## Setting the mean nearest-neighbour distance of RuWO4 (Cmmm) through the biaxial strain in the (100) plane

The task was to find, by calculation with PBEsol in GPAW 26.7.0, the biaxial strain in the (100) plane at which RuWO4 (Cmmm) has a mean nearest-neighbour distance of 1.9344 Å within 0.0020 Å. Keep in mind that we can run it at -2.25, -1.5, -0.75 and 0 %, and at no other setting.

Starting at 0 %, the result was 1.9557 Å. Up to now the value is too high. It is known that stretching a crystal usually moves its atoms apart. Following that, the search moves on to -1.5 %, where the result is 1.9351 Å. With 1.9351 Å at -1.5 %, the target is met. In all, this took two runs.